An elastic constant C44 of 72.68 GPa, within 7.00 GPa, is the target for a search among 12 crystals that contain rhenium. The calculations use PBEsol in the unnamed plane-wave code, one candidate after another.

Earlier calculations give the formation energy of each candidate:

```
candidate	structure	formation energy (eV/atom)
ReW3	P4_2/mmc	0.128
SrReF6	R-3m	-2.732
Al2Re	P6_3/mmc	0.310
TiTaRe2	P4mm	-0.210
Pt3Re	I4/mmm	-0.065
Sr2VReO6	Fm-3m	-2.524
ReMoS6	P4/m	-0.274
Re3W	P4/mmm	0.211
NbRe2	CdI2 type	-0.018
Sr2LiReO6	Fm-3m	-2.434
Ba2LiReO6	Fm-3m	-2.462
ReTeS	F-43m	-0.433
```

The search is guided by a trend seen in earlier results for crystals that contain rhenium: where the formation energy is higher, the elastic constant C44 is mostly higher as well.

The first candidate is Al2Re, with an elastic constant C44 of 164.42 GPa. This is too high, so the next candidate has a lower formation energy: Sr2LiReO6, at -2.434 eV/atom. It gives 69.91 GPa. Its result meets the target of 72.68 GPa within the tolerance, and the search among the crystals ends.